MgCd2S3 (P3m1): matching a target density through the biaxial strain in the (0001) plane

The task was to find the biaxial strain in the (0001) plane that brought the density of MgCd2S3 (P3m1) to 3.64 g/cm³, within 0.01 g/cm³. Each run was a PET-OMat-S calculation done in UPET. We restricted ourselves to 0, +1.2, +2.4 and +3.6 %, because no calculations could be carried out at any other setting.

At 0 %, the first calculation gave 3.81 g/cm³. We were too high at this stage. Since stretching a crystal usually lowers its density, we moved to +1.2 %, on the side that should correct this. That run gave 3.75 g/cm³. A linear estimate from the last two runs put the target near +3.4 %. We used +3.6 %, the closest setting we could take, and obtained 3.65 g/cm³. This result was within the tolerance. At +3.6 %, the value was 3.65 g/cm³, close enough to 3.64 g/cm³, after three runs.